### Finding the biaxial strain in the (110) plane at which InAg (P4/mmm) reaches a target Fermi velocity

For InAg (P4/mmm), where does the Fermi velocity hit 12.364 ×10⁵ m/s, to within 0.020 ×10⁵ m/s, as we vary the biaxial strain in the (110) plane? We find out with r2SCAN in GPAW 26.7.0. What we have to work with is a fixed set of settings, namely 0, +1, +2 and +3 %.

Our opening run at +1 % yields 12.712 ×10⁵ m/s. That's above the target. Since one run can't tell us the direction, we add a run at 0 %, which gives 12.815 ×10⁵ m/s. That went the wrong way, so we switch to the other side, at +2 %, and get 12.544 ×10⁵ m/s. Following a straight line through the last two results lands us near +3.3 %. Running at the closest setting, +3 %, we get 12.359 ×10⁵ m/s. That does it: at +3 % we get 12.359 ×10⁵ m/s, which meets the target of 12.364 ×10⁵ m/s, after four runs.